## Picking from crystals of space group P4/mmm by effective electron mass

The question now is which of 9 crystals of space group P4/mmm has an effective electron mass of 0.449 mₑ, to within 0.010 mₑ. I calculate the effective electron mass with AM05 in VASP, one candidate at a time.

From earlier calculations I already know the band gap of each candidate:

```
candidate	band gap (eV)
HfSnSO2	0.66
AlPb2SbO6	1.06
SrMgO2	1.87
HfGeSO2	0.56
KBaI2Br	3.42
LiZr2SbO6	1.54
HfPbSO2	1.37
YScAl2N4	0.36
SrMgS2	1.62
```

For crystals of space group P4/mmm, I know from earlier results that the effective electron mass mostly rises with the band gap. Where I need a larger effective electron mass, I pick a candidate whose band gap is larger.

My first choice is HfPbSO2, with a result of 0.170 mₑ. The result is too low. The next candidate should have a larger band gap, so I take KBaI2Br, with 3.42 eV, and obtain 0.442 mₑ. That meets the target 0.449 mₑ within the tolerance, so the search ends with this crystal.